There are 16 crystals that contain scandium to choose from. The aim is a shear modulus of 145 GPa, within 5 GPa. Candidates are calculated one after the other with PET-OMat-S in UPET. We already have the formation energy of each candidate from earlier calculations. The values are as follows.

```
candidate       structure  formation energy (eV/atom)
YSc5N6               C2/m                       -1.91
Y2Sc3N5              C2/m                       -1.85
Sc3B5AsP7              Pm                       -0.35
Sc2Al2GaInN6           C2                       -0.93
ScPd5               F-43m                       -0.42
Y3ScHg4             Im-3m                       -0.49
GdScIr4             F-43m                       -0.76
ScAl2         cubic Laves                       -0.50
Sc4AlGaN6            Cmmm                       -1.45
Sc2AlBP4               Cm                       -0.51
NaScNi4Si2          P-6m2                       -0.43
Sc2ZnPb            P4/mmm                       -0.33
Sc4CN3              Pm-3m                       -1.51
KScI2N2            P4/mbm                       -0.97
ScCuTeS              Pmm2                       -0.94
Y2Sc6CN             Fm-3m                       -0.33
```

Earlier results for crystals that contain scandium show a pattern. Those with a higher formation energy mostly have a lower shear modulus. This guides our choice among them. NaScNi4Si2 is the first candidate. It gives a shear modulus of 41 GPa. The value lies below the target. So the next candidate should have a lower formation energy. We take Sc4AlGaN6, whose formation energy is -1.45 eV/atom. The result is 140 GPa. The value meets the target of 145 GPa. The search ends with this crystal.